Finding the share of O replaced by Se at which MgO (rock salt) reaches a given extinction coefficient at 193 nm

We wish to determine the share of O replaced by Se for which MgO (rock salt) has an extinction coefficient at 193 nm of -0.03, allowing a tolerance of 0.09. Each trial is a calculation with HSE06, carried out in VASP 6.6.1. Calculations are available only at the following settings: 0, 25, 75 and 100 %.

The first run, at 100 %, gives 2.83. The first run was made at the extreme setting, and the value obtained is too high. Only settings on one side remain, so 25 % is taken next. It gives 0.22. We have moved the right way but have not yet gone far enough. A run at 0 % gives 0.00. The result is within the tolerance, so the target of -0.03 is met and no further runs are needed.